The task is to find the pressure that brings the mean nearest-neighbour distance of InSb (zinc blende) to 2.766 Å, within 0.002 Å. Each run uses PET-OMAD-S+D3(BJ) in UPET. Runs are possible at 0, 1, 2 and 3 GPa only.

A first run at 3 GPa returns 2.737 Å. So far the result is too low, and pressure usually brings the atoms closer together. The next run therefore uses 2 GPa and yields 2.752 Å.

A straight line through the last two runs reaches the target at about 1.1 GPa. The nearest available setting is 1 GPa, and it gives 2.767 Å. The value falls within the tolerance of the target, which ends the search.

The table below lists every run described above, in the order of execution.

```
pressure (GPa)	mean nearest-neighbour distance (Å)
3	2.737
2	2.752
1	2.767
```